We're searching for the biaxial strain in the (0001) plane that gives BaSrTi2O6 (R3m) a minimum direct gap of 2.348 eV, plus or minus 0.008 eV, by running PBE in GPAW 26.7.0 at several settings. Runs exist for -2.4, -1.6, -0.8 and 0 %. Those are the only settings we can pick from.

At 0 %, the first calculation comes out at 2.388 eV. So the opening run was at the edge of the range, and it gave too high a value. There is no room to go further out, which means every remaining candidate is on one side. We take −0.8 % next and get 2.343 eV. This result is within the tolerance, which ends the search. If we interpolate between the runs, exactly 2.348 eV would come at about −0.711 %.